### Setting the band gap of CdSe (wurtzite) by thickness of a film with (10-10) faces

Task: find the thickness of a film with (10-10) faces at which the band gap of CdSe (wurtzite) reaches 2.07 eV, within 0.03 eV. Calculations use r2SCAN in VASP. All geometries come from a prior relaxation with PBE. We can run at 3.8, 7.6, 11.4 and 15.2 Å and at no other setting.

The first run is at 15.2 Å. It gives 1.40 eV. The first run used a setting at the end of the range. Its result was too low. Only settings on one side remain. The next run uses 11.4 Å. It gives 1.52 eV. Moving the right way, but not yet there. Next run: 7.6 Å. It gives 1.70 eV. Right direction, too small a step. We go on to 3.8 Å. Result: 2.09 eV. The result is close enough to 2.07 eV. The search ends here, after four runs.